Using MACE-MPA-0 in MACE 0.3.16, we calculate the mean nearest-neighbour distance of 12 crystals of three elements one by one until we find a value within 0.04 Å of 2.50 Å.

Each candidate's mean atomic mass is known beforehand and appears in the table below.

| candidate | structure | mean atomic mass (u) |
|---|---|---|
| VAlCo2 | P4/mmm | 48.9 |
| Hg2TeSe | P-4m2 | 151.9 |
| SnSiO4 | P321 | 35.1 |
| Si2GeC | P-4m2 | 35.2 |
| Al2GaAs3 | P3m1 | 58.1 |
| InPbSe2 | P4/mmm | 120.0 |
| ZnCd5Se6 | C2/m | 91.8 |
| LaTiPt2 | Heusler | 144.2 |
| CrCoO3 | R32 | 31.8 |
| TiSi3C4 | P-4m2 | 22.5 |
| ZrNbC2 | P4/mmm | 52.0 |
| YTaN2 | P6_3/mmc | 74.5 |

Earlier results for crystals of three elements show that those with a higher mean atomic mass mostly have a larger mean nearest-neighbour distance. We use this to guide the choice of the next candidate. First up is InPbSe2, with a calculated mean nearest-neighbour distance of 3.04 Å. Too high. We move to a crystal with a lower mean atomic mass, namely Al2GaAs3 (58.1 u), which gives 2.48 Å. That result is within the tolerance, so this crystal is the one sought.